Crystals of space group P-6m2: search by volume per atom

Which of the 11 crystals of space group P-6m2 has a volume per atom of 11.2 Å³, to within 0.7 Å³? Calculations with MACE-MPA-0+D3(BJ) in MACE answer this, taking one candidate at a time. For every candidate the mean atomic mass is available in advance:

```
candidate  mean atomic mass (u)
Y2GaInSe6                  83.6
Al2TeSe                    65.1
Na3AgC2O6                  24.7
WMoTe4                    131.7
WMoSe2S2                   83.6
GaSe                       74.3
In2TeSe                   109.1
In4SeS3                    79.3
Ga2TeSe                    86.5
MgSc2SiO6                  23.8
B2PN                       16.7
```

In earlier results for crystals of space group P-6m2, the volume per atom mostly rises with the mean atomic mass: a higher mean atomic mass goes with a larger volume per atom. The candidates are chosen accordingly. Run 1: Y2GaInSe6, 27.2 Å³. Too high. Next: B2PN, with a lower mean atomic mass (16.7 u). Result: 11.6 Å³. With this result the crystal matches the target of 11.2 Å³ within the tolerance, and the search stops.